## Which biaxial strain in the (0001) plane gives Al2AsP (R3m) the strain normal to the plane we want?

Calculations with LDA, run in CP2K, are used here to find the biaxial strain in the (0001) plane that brings the strain normal to the plane of Al2AsP (R3m) to -0.477 % within 0.050 %. Runs are possible at -1, -0.5, +0.5 and +1 %, and at no other settings.

Starting at -0.5 %, the calculation gives 0.254 %. The result so far is too high, and physics points the way: a crystal that is stretched in a plane usually gets thinner across it. Moving accordingly to +1 % gives -0.511 %. This lands close enough to the target of -0.477 %, and the search stops there.